The aim is a crystal with a Young's modulus of 60.99 GPa, within 5.00 GPa, chosen from 11 crystals of space group R3m. Candidates are calculated one by one with PBEsol+D3(BJ) in SIESTA.

Earlier calculations give me the mean nearest-neighbour distance for each candidate, as follows.

| candidate | mean nearest-neighbour distance (Å) |
|---|---|
| AlHgAsSe | 2.4614 |
| GaInTe2 | 2.6722 |
| GaInS2 | 2.4334 |
| AlGaPN | 2.0585 |
| Mg4CdTeS4 | 2.4852 |
| In2SeS | 2.5901 |
| MgHg3Se2S2 | 2.5464 |
| GaInSe2 | 2.5560 |
| MgCd3Se2S2 | 2.5307 |
| InSe | 2.6528 |
| MgGeN2 | 1.8823 |

Within crystals of space group R3m, earlier results point to a trend: the mean nearest-neighbour distance and the Young's modulus mostly move in opposite directions. I choose the next candidate with this in mind.

1. Starting with MgHg3Se2S2, I get 28.50 GPa.
2. The result is too low. The next candidate should have a smaller mean nearest-neighbour distance, so I take GaInS2, with 2.4334 Å, and obtain 61.77 GPa.

That is within the tolerance, so this is the crystal I was looking for.